Among 11 crystals that contain vanadium, I want the one whose formation energy comes to -0.8741 eV/atom within 0.0300 eV/atom. The formation energy is calculated with PBE+D3(BJ) in VASP, candidate by candidate.

I already have the mean atomic mass for each of them:

| candidate | mean atomic mass (u) |
|---|---|
| VW2MoS8 (P3m1) | 64.25 |
| VPBr (P-6m2) | 53.94 |
| ZrV3Te2Se6 (Pm) | 81.09 |
| VBiTe4 (P2/m) | 128.39 |
| VInN2Cl2 (Cm) | 44.11 |
| VWO4 (P-6m2) | 49.80 |
| NbVSn2Te8 (P2/m) | 116.84 |
| V2WMoS8 (Pmm2) | 53.18 |
| VSbSe4 (P-6m2) | 81.43 |
| LaVAs2Cl2 (Pm) | 68.43 |
| VSbAs2Cl2 (P-6m2) | 65.57 |

In earlier results for crystals that contain vanadium, mean atomic masses and formation energies mostly rise together, a higher mean atomic mass with a higher formation energy. That guides which candidate I try.

I begin with VSbSe4 and get -0.2629 eV/atom. Above target, so I go to VWO4, with a lower mean atomic mass of 49.80 u, and get -1.9798 eV/atom. A straight line through the last two results puts the target at a mean atomic mass of about 70.17 u. Of the candidates left, LaVAs2Cl2 is nearest (68.43 u), and it gives -0.8647 eV/atom. This is the crystal sought. Search finished after three runs.